**Finding the thickness of a film with (110) faces that gives AlIr (CsCl type) a target density of states near the Fermi level**

At which thickness of a film with (110) faces does the density of states near the Fermi level of AlIr (CsCl type) come to 0.37 states/eV per atom, within 0.02 states/eV per atom? We answer this with PBEsol calculations in GPAW. Runs are available at 4.2, 6.3, 8.5 and 10.6 Å and at no other setting.

Our first run uses 4.2 Å and returns 0.75 states/eV per atom.

The opening run at the edge of the range returns a value above the target. That leaves settings on one side only, and 8.5 Å comes next, with a result of 0.41 states/eV per atom.

Still short of the target, we push on in the same direction to 10.6 Å, which gives 0.36 states/eV per atom.

The result lies within the tolerance, which ends the search after three runs.